The mean nearest-neighbour distance of GePbB2C (Ima2) is to reach 1.848 Å, within 0.003 Å, by choice of the pressure. Runs use PBEsol in VASP 6.6.1. Runs are possible only at the following settings: 0, 3, 6, 9 and 12 GPa.

First run at 6 GPa: 1.860 Å. The value so far is too high. Since pressure usually brings the atoms closer together, the next run uses 12 GPa, which gives 1.836 Å.

The last two runs, joined by a straight line, put the target at about 9.0 GPa. The run at 9 GPa, nearest available, gives 1.847 Å. That is close enough to the target, so the search stops here.